Task: find, among 12 films that contain silicon, a crystal whose ionisation energy is 4.588 eV (tolerance 0.100 eV). Method: LDA, program: GPAW 26.7.0, one candidate per run. The crystal structures had been relaxed with PBEsol beforehand. Previous calculations provide the band gap of all candidates. They are collected in the following table.

| candidate | crystal structure | film | band gap (eV) |
|---|---|---|---|
| Si3SnC4(11-20) | P3m1 | 8.0 Å | 0.219 |
| SiC(110) | zinc blende | 10.8 Å, H-capped | 1.739 |
| Si5Ge(010) | Imm2 | 11.6 Å, H-capped | 0.845 |
| Si3N4(0001) | P6_3/m | 4.4 Å | 1.271 |
| Sc2Si2O7(110) | C2/m | 15.2 Å | 3.998 |
| SiGe(110) | zinc blende | 7.8 Å, H-capped | 1.242 |
| SiGeO4(110) | I4_1md | 8.6 Å | 2.911 |
| MgSiAs2(11-20) | – | 10 Å, As at the surface | 0.392 |
| Si6SnC(11-20) | R3m | 3.7 Å | 0.180 |
| SnSiO4(100) | P-42_1m | 6.7 Å | 1.748 |
| Si3GeSn2(100) | I-4m2 | 4.1 Å, H-capped | 1.382 |
| Si3Ge(11-20) | R3m | 7.8 Å, H-capped | 1.091 |

Within films that contain silicon, earlier results show that candidates with a larger band gap mostly have a higher ionisation energy. The next candidate is chosen accordingly.

The search begins with SiC(110), which gives 5.248 eV. The last result is too high, so the next candidate has a smaller band gap: SiGe(110), with 1.242 eV. It gives 4.571 eV. This crystal meets the target 4.588 eV within the tolerance, so it is the one sought. The search ends after two runs.